This part searches for a value of the biaxial strain in its plane that brings the ionisation energy of CoCl2 (single layer) to 7.02 eV. Results within 0.01 eV count as a match. The method is r2SCAN, and the program is the unnamed code. We were limited to runs at 0, +1.2, +2.4 and +3.6 %.

A first run is made at 0 %. It gives 6.91 eV. The first result, taken at the outermost setting, was under the target. The search can only move one way from there, so +1.2 % followed, giving 6.99 eV. The last step was in the right direction. More of the same change is needed. The run at +3.6 % gives 7.12 eV. The target is bracketed by the runs at +1.2 % and +3.6 %. A run in between, at +2.4 %, gives 7.06 eV. The target of 7.02 eV cannot be met with the available settings. It lies between the results of the neighbours +1.2 % and +2.4 %. Both results are outside the tolerance. The nearest is +1.2 %, at 6.99 eV. The target would be reached at about +1.7 % on a straight line between them.